Using PBE+D3 in CP2K 2026.2, we search for the biaxial strain in the (11-20) plane at which Ge5Sn3 (P3m1) has a volume per atom of 27.45 Å³, to within 0.06 Å³. Calculations are available only at -3, -2, -1 and 0 %.

The first run, at 0 %, gives 28.25 Å³. It is known that stretching a crystal usually gives it more volume. As the result was too high, the search moved to −2 % and obtained 27.45 Å³. The result meets the target of 27.45 Å³ within the tolerance, ending the search after two runs.